At which strain along [100] under uniaxial stress does the transverse strain of ZrHfCN (Cm) come to −0.186 %, within 0.040 %? To answer this, PET-OMAD-S calculations are run in UPET at several settings. The set of settings for which runs can be carried out is fixed to -1.6, -0.8, +0.8 and +1.6 %.

The first run, at −0.8 %, gives 0.213 %. A result that is too high can be corrected with a known relation, namely that a crystal that is stretched in one direction usually shrinks across it. Following it, the search continues at +0.8 %, which gives −0.207 %. That is close enough to the target of −0.186 %, and the search stops after two runs.